**Tuning the volume per atom of Rh (fcc) by pressure**

The task is to find the pressure for which the volume per atom of Rh (fcc) equals 13.726 Å³, allowing 0.030 Å³. Runs are done with r2SCAN in the unnamed code. Possible settings for the runs: 0, 4, 8 and 12 GPa only.

First run at 12 GPa: 13.197 Å³. As the value is too low and pressure lowers the volume per atom, the search moves to 8 GPa. This gives 13.357 Å³. The last two runs, joined by a straight line, meet the target at roughly −1.2 GPa. Using 0 GPa, the nearest available, gives 13.714 Å³. That meets the target of 13.726 Å³ within tolerance. No further runs needed.